Crystals that contain nitrogen screened by formation energy

Here the question is which of 8 crystals that contain nitrogen reaches a formation energy of -0.290 eV/atom, give or take 0.040 eV/atom. The formation energy is computed for one candidate at a time, with PBEsol in GPAW.

From earlier calculations we already know the mean nearest-neighbour distance of every candidate, as the following table shows.

| candidate | mean nearest-neighbour distance (Å) |
|---|---|
| ZrHf2CN2 (I4mm) | 2.263 |
| ZrHf2TaN4 (I-4m2) | 2.234 |
| NbN (zinc blende) | 2.040 |
| NbW2CN2 (P-6m2) | 2.183 |
| TaSN (P2_1/c) | 2.204 |
| HfTiNbN3 (P3m1) | 2.168 |
| SiGe5N8 (R-3m) | 1.913 |
| TaNb4C2N3 (P-6m2) | 2.208 |

Earlier results for crystals that contain nitrogen show that those with a larger mean nearest-neighbour distance mostly have a lower formation energy, and we use this to guide the choice.

Starting with TaSN, we obtain -0.979 eV/atom. The value is too low. NbN, whose mean nearest-neighbour distance is smaller at 2.040 Å, comes next and gives -0.864 eV/atom. Since the result is below the target, the next candidate should have a smaller mean nearest-neighbour distance. We choose SiGe5N8 (1.913 Å), which gives -0.286 eV/atom. This crystal meets the target within the tolerance, and no further candidates need to be checked.